Calculations with PBEsol in GPAW are used to find the biaxial strain in the (001) plane at which the volume per atom of Al2Ru (I4/mmm) comes to 13.567 Å³, allowing a deviation of 0.020 Å³. Only the settings -1, -0.5, 0, +0.5 and +1 % are accessible to calculation.

The first run, at 0 %, gives 13.737 Å³. At this stage the result is too high. It is known that stretching a crystal usually gives it more volume, and the search therefore moves to −0.5 %, where the value is 13.656 Å³. Drawing a straight line through the two most recent results, one expects the target at roughly −1.05 %. At −1 %, the nearest setting to this, the value is 13.578 Å³. It agrees with the target of 13.567 Å³ within the tolerance, which concludes the search.